This search looked among 12 crystals that contain indium for one with a maximum zone-centre phonon frequency without LO shift of 160 cm⁻¹, within 20 cm⁻¹. Candidates were calculated one after another using PET-MAD-S 1.6 in UPET.

Before the search, the mean nearest-neighbour distance of each candidate was already known from earlier calculations:

| candidate | mean nearest-neighbour distance (Å) |
|---|---|
| GaIn2AsP2 (Cm) | 2.45 |
| Al2InBAs4 (P3m1) | 2.35 |
| InAu3Bi4 (P-3m1) | 2.94 |
| Y2GaIn2As (Amm2) | 2.93 |
| LiInCuS3 (Imm2) | 2.36 |
| YAl2InN4 (P2/m) | 2.14 |
| YSc4InN6 (C2/m) | 2.24 |
| Al3GaIn2P6 (Cm) | 2.40 |
| MgInTe2I (P2/m) | 2.88 |
| LaIn2Sn (P4/mmm) | 3.32 |
| Y2AlInN4 (I-4m2) | 2.16 |
| MgInP2C2 (Pmm2) | 1.96 |

For crystals that contain indium, earlier results indicated that the maximum zone-centre phonon frequency without LO shift is mostly lower where the mean nearest-neighbour distance is larger. This was used to pick candidates. The first candidate was YSc4InN6, with a maximum zone-centre phonon frequency without LO shift of 617 cm⁻¹. To bring the value down, a larger mean nearest-neighbour distance was needed. MgInTe2I, with a mean nearest-neighbour distance of 2.88 Å, came next and gave 269 cm⁻¹. The straight line through the two latest results met the target at a mean nearest-neighbour distance of about 3.08 Å, and InAu3Bi4, at 2.94 Å, was the nearest candidate left. It gave 134 cm⁻¹. The result was below the target, and the next candidate was chosen with a smaller mean nearest-neighbour distance. This was Y2GaIn2As (2.93 Å), which gave 174 cm⁻¹. The value was within the tolerance, so this crystal was taken as the result of the search.